This search looked for the biaxial strain in the (11-20) plane that brought the density of ZrWMo2N4 (P-3m1) to 10.43 g/cm³, with a tolerance of 0.01 g/cm³, using PBE in Quantum ESPRESSO 7.5. Calculations could be carried out only at -1.5, -1, -0.5 and 0 %.

The first run, at 0 %, gave 10.23 g/cm³. The run left the value too low. As stretching a crystal usually lowers its density, the setting was moved to -1 %, and the result was 10.36 g/cm³. A linear estimate from the last two runs put the target at about -1.54 %, so the next run was made at the nearest available setting, -1.5 %. It gave 10.43 g/cm³. This met the tolerance, and no further runs were needed. In total, three runs were made.